Among 10 crystals that contain chlorine, I searched for one whose volume per atom is 27.4 Å³ to within 0.4 Å³. Each candidate was calculated separately with PBE in Quantum ESPRESSO.

The candidates and their known mean atomic mass are as follows.

| candidate | structure | mean atomic mass (u) |
|---|---|---|
| NaCl | P6_3/mmc | 29 |
| SrCaCl4 | R-3m | 45 |
| Cs2BrCl | C2/m | 95 |
| LaCuNCl | R3m | 63 |
| MgZnCl4 | Cmmm | 39 |
| Mg2SnPCl3 | P4/mmm | 44 |
| Cs2CrAgCl6 | P-3m1 | 64 |
| K2AlAgCl6 | Fm-3m | 43 |
| Na2SbH2Cl | Pm | 34 |
| BaBrCl | P4/nmm | 84 |

Earlier results for crystals that contain chlorine show that those with a higher mean atomic mass mostly have a larger volume per atom. I use this to guide the choice.

My first calculation was for Cs2CrAgCl6. It gave 31.3 Å³. The result is above the target. Next came SrCaCl4, with a lower mean atomic mass of 45 u, which gave 27.3 Å³. This crystal is the one I was looking for.